### Tuning the density of MgZnSe2 (R3m) through the biaxial strain in the (10-10) plane

The density of MgZnSe2 (R3m) should come to 4.043 g/cm³, within 0.006 g/cm³. Runs with HSE06 in the unnamed plane-wave code search for the biaxial strain in the (10-10) plane that gives it. We can run at 0, +0.8, +1.6 and +2.4 % only.

Starting at +0.8 % gives 4.120 g/cm³.

Stretching a crystal usually lowers its density. With the current value too high, the next setting is +1.6 %, which yields 4.084 g/cm³.

Drawing a straight line through the last two results puts the target near +2.51 %. The closest available setting is +2.4 %, which gives 4.047 g/cm³.

That is close enough to the target of 4.043 g/cm³, and the search stops after three runs.